For MgZnTe2 (P3m1), we search for the share of Te replaced by Se that brings the lattice parameter a to 4.3350 Å, within 0.0200 Å. Each run uses PET-OMat-S+D3(BJ) in UPET. The available runs use 0, 16.7, 66.7, 83.3 and 100 %, and nothing lies in between.

The search begins at 83.3 %, which gives 4.1447 Å.
This is too low, and a single run does not show which way to go. A second run at 16.7 % gives 4.3468 Å.
That is close enough to the target of 4.3350 Å, and the search ends here.
If we interpolate between the runs, we expect exactly 4.3350 Å at about 20.6 %.